### Strain along [001] under uniaxial stress as a control parameter for the volume per atom of AlIn2SbP2 (Imm2)

Calculations with PET-MAD-S 1.6+D3(BJ) in UPET 0.3.1 are used to find the strain along [001] under uniaxial stress at which the volume per atom of AlIn2SbP2 (Imm2) is 26.471 Å³, within 0.010 Å³. Runs can be performed at -1, 0, +1 and +2 % and at no other settings.

At 0 %, the first calculation yields 26.333 Å³. The current value is too low. It is known that stretching a crystal usually gives it more volume. The search therefore moves to +2 %, which yields 26.469 Å³. Since this is within the tolerance, the search terminates here, having required two runs.